# Finding the strain along [100] under uniaxial stress that gives Hf2GeSnO8 (Immm) the wanted mean nearest-neighbour distance

At which strain along [100] under uniaxial stress does the mean nearest-neighbour distance of Hf2GeSnO8 (Immm) reach 1.9757 Å, within 0.0005 Å? We answer this with PBEsol calculations in VASP 6.6.1. Runs are only possible at the following settings: -2.4, -1.2, 0, +1.2 and +2.4 %.

Our first run is at -1.2 % and gives 1.9707 Å.

So far the value is too low. Since stretching a crystal usually moves its atoms apart, the next run moves to the side that this points to, with +1.2 %, and gives 1.9758 Å.

This meets the tolerance, and the search ends here, having taken two runs in total.